The question is which of 13 crystals that contain fluorine has a volume per atom of 16.1 Å³, within 0.7 Å³. The volume per atom is calculated one candidate at a time with PBE in VASP 6.6.1. The known mean atomic mass of each candidate is given in the following table.

| candidate | mean atomic mass (u) |
|---|---|
| RbK3F4 (Cmmm) | 34.84 |
| CsF (rock salt) | 75.95 |
| RbF (CsCl type) | 52.23 |
| RbCd2BO3F2 (R32) | 45.23 |
| NaSnBr2F (P4/mmm) | 64.10 |
| BaMnF4 (Cmc2_1) | 44.71 |
| Ga4N3F3 (C2) | 37.79 |
| CoF2 (rutile) | 32.31 |
| AuPbOF (P4/nmm) | 109.79 |
| PbBPF10 (P-62m) | 33.77 |
| SrHfO2F2 (R3m) | 56.02 |
| KCaCO3F (P-6m2) | 22.60 |
| MgF2 (Pbcn) | 20.77 |

Earlier results for crystals that contain fluorine show that those with a higher mean atomic mass mostly have a larger volume per atom. This trend guides the choice of candidates. The search begins with RbCd2BO3F2, which gives a volume per atom of 21.7 Å³. Too high, so we move to a lower mean atomic mass. The candidate is KCaCO3F, at 22.60 u. The calculation yields 14.9 Å³. The target is estimated at a mean atomic mass of about 26.59 u by a straight line through the last two points, and CoF2, with 32.31 u, is the closest remaining choice. It gives 12.0 Å³. The result for CoF2 runs against the rule. Clearly mean atomic mass is not the only factor. To bring the value up, we go to a higher mean atomic mass. The candidate BaMnF4, at 44.71 u, gives 16.5 Å³. The tolerance is met by this crystal. The search took four runs in total.